Searching crystals that contain tin for a given minimum direct gap

The search covers 14 crystals that contain tin. Goal: a minimum direct gap of 0.8 eV, within 0.1 eV. Each candidate is run separately with HSE06@PBE in GPAW 26.7.0. Structures come from an earlier relaxation with PBEsol.

For all candidates, the mean atomic mass is available beforehand:

```
candidate   structure  mean atomic mass (u)
ZnCdSnTe3        P3m1                 113.2
NaSnAs         P6_3mc                  72.2
Ba2SrSn3O9     P4/mmm                  57.5
SiGeSn2O6          R3                  43.4
Rb2HgSnTe4      I-42m                 125.1
HfSn5N8         F-43m                  63.1
Sn2OF5           C2/m                  43.6
SnPb4Te5         C2/m                 158.6
Sn2PbTe2Se       P3m1                 129.8
CsKSn2Br6      P4/mmm                  88.9
Zn3SnO4            Cm                  47.4
Ge3Sn3N8         Imm2                  49.0
ZnHgSnTe3        Imm2                 127.9
Zr2HfSnO8        Amm2                  50.6
```

In earlier results on crystals that contain tin, mean atomic masses and minimum direct gaps mostly move in opposite directions: a higher mean atomic mass, a smaller minimum direct gap. That guides the choice. Starting with HfSn5N8 gives 1.9 eV. The last result is above the target, so the search moves to a higher mean atomic mass. CsKSn2Br6, with 88.9 u, gives 0.9 eV. Done in two runs: this crystal is the one that was looked for.